We sought the biaxial strain in the (001) plane at which the minimum direct gap of AlGaIn2P4 (P-4m2) reaches 1.18 eV to within 0.01 eV, using LDA calculations in SIESTA 5.4.2. The crystal structures used in these calculations had previously been relaxed with r2SCAN. Runs are available at -1, -0.5, 0, +0.5 and +1 % and at no other settings.

The first calculation, at 0 %, gave 1.23 eV. With the value too high and only one run available, the direction was uncertain, so a second calculation was carried out at +1 %. It gave 1.18 eV. With this value inside the tolerance, the search was concluded.